This memo reports a search for the pressure at which TaW3S8 (Pmm2) has a lattice parameter c of 5.4238 Å, to within 0.0060 Å. All runs use PBE+D3(BJ) in VASP 6.6.1. Only the following settings can be checked: 0, 2, 4 and 8 GPa.

A first calculation at 4 GPa returns 5.4734 Å. So far the value is too high, and pressure usually shortens the lattice parameters. On that basis 8 GPa is next. Outcome: 5.4208 Å. Since this is within tolerance, the search ends after two runs.